CoNiAs2 (Pmma): adjusting share of As replaced by P to reach a given density of states near the Fermi level

The aim is to find the share of As replaced by P at which CoNiAs2 (Pmma) has a density of states near the Fermi level of 0.60 states/eV per atom to within 0.01 states/eV per atom, using PBE in VASP. Calculations can only be run at the following settings: 0, 25, 50, 75 and 100 %.

The run at 100 % comes out at 0.57 states/eV per atom.

The opening run used the end setting and fell short. Only one side of the range is left to try, so the next run uses 75 %, giving 0.60 states/eV per atom. That is within the tolerance of the target, so the search stops here.